### Selection of a crystal with a given entropy at 298 K from crystals that contain yttrium

This page records a search among 14 crystals that contain yttrium for an entropy at 298 K of 11.5 J/(K·mol of atoms), within 1.0 J/(K·mol of atoms). Each candidate is calculated in turn with PET-OMAD-S in UPET 0.3.1. Values of mean nearest-neighbour distance, known for each candidate from previous calculations, are summarised in the following table.

| candidate | mean nearest-neighbour distance (Å) |
|---|---|
| YAg2 (I4/mmm) | 2.98 |
| YNi2B2C (I4/mmm) | 1.85 |
| YScNi2Bi2 (P-4m2) | 2.71 |
| YB2C2 (P4/mbm) | 1.75 |
| YScSb2 (P4/mmm) | 2.99 |
| YScInN3 (P3m1) | 2.31 |
| YPt3 (Cu3Au type) | 2.87 |
| LaYV2O8 (I-4m2) | 1.82 |
| YTaS4 (P2/c) | 2.43 |
| CsYS2 (R-3m) | 2.91 |
| La3YSe4 (Pm-3m) | 2.97 |
| Y2MgB6 (R-3m) | 2.09 |
| YTaO4 (P2/c) | 1.97 |
| Y2ZnHg (Heusler) | 3.12 |

The candidates were chosen with the help of a trend seen in earlier results for crystals that contain yttrium: where the mean nearest-neighbour distance is larger, the entropy at 298 K is mostly higher as well.

First, YNi2B2C is tried, giving 18.7 J/(K·mol of atoms).

The result is above the target. YB2C2, whose mean nearest-neighbour distance is smaller (1.75 Å), is calculated next, and 12.1 J/(K·mol of atoms) is obtained.

The search is complete at this point. The crystal sought is this one, found after two runs.